This section determines the share of In replaced by Ga at which the bulk modulus of AlIn4As3P2 (Cm) reaches 62.1 GPa, within 0.5 GPa. The question is answered by calculations with PET-OMAD-S in UPET. The set of permitted settings comprises 0, 25, 50, 75 and 100 % and nothing beyond these.

An initial calculation at 75 % yields 67.1 GPa. As the value is too high and the direction of change is not yet known, a second run at 50 % is performed, with a result of 65.0 GPa. A linear estimate based on the last two results places the target near 15 %. The run is therefore made at 25 %, the closest available setting, and yields 62.2 GPa. The value falls within the accepted tolerance, which brings the search to an end after three runs.

The complete set of runs is given in the table below, in chronological order.

| share replaced (%) | bulk modulus (GPa) |
|---|---|
| 75 | 67.1 |
| 50 | 65.0 |
| 25 | 62.2 |